At what strain along [110] under uniaxial stress does the mean nearest-neighbour distance of BP (zinc blende) come to 1.958 Å, give or take 0.001 Å? This search answers the question with GFN1-xTB calculations run in tblite. Runs are available at -3, -2, -1 and 0 % and at no other settings.

At 0 %, the starting point, the calculation yields 1.981 Å. The value obtained so far is too high. Since stretching a crystal usually moves its atoms apart, the next run uses -2 %, which gives 1.965 Å. Drawing a straight line through the last two points puts the target near -2.9 %. We run the closest available setting, -3 %, and obtain 1.958 Å. With this result inside the tolerance, we stop after three runs.